Searching crystals that contain magnesium for a chosen band gap

Task: among 10 crystals that contain magnesium, find one whose band gap is 4.60 eV, within 0.10 eV. The band gap comes from HSE06@PBE calculations in GPAW, done one at a time. The structures were relaxed with a different method, PBEsol, before these calculations.

The candidates and their known mean atomic masses are as follows.

```
candidate,mean atomic mass (u)
MgCdTe2 (I-42d),98.0
MgAs2O6 (P4_2/mnm),30.0
MgZn7S8 (Pm),46.2
MgZnCd2Te4 (P222_1),103.1
Mg2GeS2O2 (Cm),31.1
MgZn7Cd2Te10 (Pm),99.1
MgPbSe2 (R3m),97.4
LaLuMgO4 (I4mm),57.5
CaMg2CdS4 (Cm),41.2
MgGeO3 (Cmcm),29.0
```

In crystals that contain magnesium, as earlier results show, the band gap mostly falls as the mean atomic mass rises: a higher mean atomic mass goes with a smaller band gap. This guides the search. The search starts with MgZn7Cd2Te10, which gives 1.84 eV. Since the value is too low, MgGeO3 is chosen next for its lower mean atomic mass, 29.0 u. It gives 4.52 eV. That settles it: this is the crystal that was looked for.